Calculations with revTPSS in VASP are performed on one candidate at a time to find which of 14 crystals of space group P-4m2 has a band gap of 0.96 eV, within 0.10 eV.

Values of the mean nearest-neighbour distance are available from earlier calculations for all candidates and are collected in the table below.

| candidate | mean nearest-neighbour distance (Å) |
|---|---|
| ZrTiO4 | 2.0025 |
| Al2SbAs | 2.5380 |
| Al2AsP | 2.4036 |
| GaInP2 | 2.4270 |
| GaInAs2 | 2.5206 |
| Ti2PdPtSiGe | 2.5327 |
| ZrHfO4 | 2.0764 |
| ScNbO4 | 2.0242 |
| B2SbAs | 2.1441 |
| GaAlN2 | 1.9118 |
| InAlN2 | 1.9801 |
| In2SbAs | 2.7136 |
| GeSnPb2 | 2.8152 |
| Ga2SbAs | 2.5298 |

In earlier results for crystals of space group P-4m2, crystals with a larger mean nearest-neighbour distance were mostly found to have a smaller band gap, and this was taken into account in choosing the next candidate.

The first crystal examined is ZrHfO4, and its band gap is 4.35 eV.

To lower the result, a crystal with a larger mean nearest-neighbour distance is selected: GeSnPb2 (2.8152 Å). Its calculation yields 0.00 eV.

A straight-line estimate through the latest two results gives a mean nearest-neighbour distance of about 2.6522 Å. Of the candidates not yet calculated, In2SbAs lies nearest, at 2.7136 Å, and yields 0.00 eV.

This result is too low, so a crystal with a smaller mean nearest-neighbour distance is taken next: GaInAs2, with a mean nearest-neighbour distance of 2.5206 Å. It gives 0.00 eV.

The result lies below the target. Accordingly, Al2AsP, whose mean nearest-neighbour distance of 2.4036 Å is smaller, is calculated next and gives 1.25 eV.

Linear estimation based on the previous two results points to a mean nearest-neighbour distance of about 2.4307 Å. Accordingly, GaInP2, with 2.4270 Å, is calculated next, giving 1.01 eV.

This crystal is therefore the one that was sought, and the search was concluded after six runs.